Using VASP with r2SCAN, we search for the share of In replaced by Al that gives YSc2In2N5 (C2/m) a formation energy of -1.2480 eV/atom, accepting any result within 0.0200 eV/atom of this value. Only the settings 0, 25, 50, 75 and 100 % are admissible in the runs, which means that the search proceeds over these values alone.

The search opens with a run at 75 %, which gives -1.5854 eV/atom. The first value is below the target, and to learn which direction to take, we perform a second run at 100 %, where the result is -1.7118 eV/atom. Drawing a straight line through the two most recent results, we estimate that the target is reached near 8 %. We therefore run at 0 %, the closest available setting, and obtain -1.2430 eV/atom. Since this falls inside the tolerance, the search ends, after three runs in total.

Below, the runs are listed one by one in the order in which they were made.

```
share replaced (%),formation energy (eV/atom)
75,-1.5854
100,-1.7118
0,-1.2430
```